# Selecting from films that contain tin by density of states near the Fermi level

Which of 8 films that contain tin has a density of states near the Fermi level of 0.52 states/eV per atom, within 0.02 states/eV per atom? The density of states near the Fermi level is calculated with revPBE in SIESTA, one candidate at a time. For each candidate, the mean nearest-neighbour distance is already known from previous calculations. The table lists these values.

```
candidate	crystal structure	film	mean nearest-neighbour distance (Å)
Ti3Sn3Se2O10(010)	–	10 Å, Se at the surface	2.072
Cu2AgSn(010)	P2_1/m	4.5 Å	2.714
AuSn4(001)	Ccce	6.7 Å	2.777
Ti3Sn3S2O10(010)	–	10 Å, S at the surface	2.056
Pt3SnSb2(10-10)	–	11 Å, Sn at the surface	2.768
PdSn4(001)	Ccce	9.8 Å	2.753
Y2AlSi2Sn(010)	C2/m	6.2 Å	2.775
SnSb(0001)	–	7 Å, Sn at the surface	2.943
```

Among films that contain tin, a larger mean nearest-neighbour distance mostly goes with a higher density of states near the Fermi level, according to earlier results. The search uses this as a guide.

The search starts with Pt3SnSb2(10-10), which gives 0.49 states/eV per atom. The result is below the target. A crystal with a larger mean nearest-neighbour distance is next, AuSn4(001) at 2.777 Å, and it gives 0.56 states/eV per atom. The value lies above the target, so the next candidate needs a smaller mean nearest-neighbour distance. Y2AlSi2Sn(010), with 2.775 Å, gives 0.53 states/eV per atom. That matches the target of 0.52 states/eV per atom, so this is the crystal sought. The search stops here.